# Searching crystals of space group Pm that contain sulfur for a wanted minimum direct gap

Our aim was to find a candidate among 13 crystals of space group Pm that contain sulfur with a minimum direct gap within 0.02 eV of 1.02 eV. The calculations were done one crystal at a time in GPAW 26.7.0 with PBE. The structures we used were relaxed beforehand with a different method, rev-vdW-DF2. For every candidate the mean atomic mass is already known, and we list it here.

| candidate | mean atomic mass (u) |
|---|---|
| Ge3SnS4 | 58.1 |
| Pb8TeSe5S2 | 140.3 |
| MoTeS | 85.2 |
| Ge8TeSe5S2 | 73.0 |
| Mo4Te6SeS | 105.0 |
| Ge8TeSe4S3 | 70.0 |
| Ge4Te2SeS | 82.1 |
| Sn8Te2Se3S3 | 96.1 |
| Ge3SnSe2S2 | 69.8 |
| Ge2Sn2Se3S | 81.5 |
| Ge4Se3S | 69.9 |
| GeSnSeS | 75.6 |
| Sn8TeSe5S2 | 96.0 |

To pick candidates, we used a trend from earlier results for crystals of space group Pm that contain sulfur. There, a higher mean atomic mass mostly comes with a smaller minimum direct gap. First we calculated Ge4Te2SeS: 0.50 eV. Since this is too low, the next candidate should have a lower mean atomic mass. We chose Ge3SnS4 (58.1 u) and got 1.19 eV. Drawing a straight line through the two latest results, we expect the target near a mean atomic mass of 64.0 u. The closest remaining candidate is Ge3SnSe2S2 at 69.8 u, which gives 1.01 eV. This crystal fits the target of 1.02 eV, and the search ends after three runs.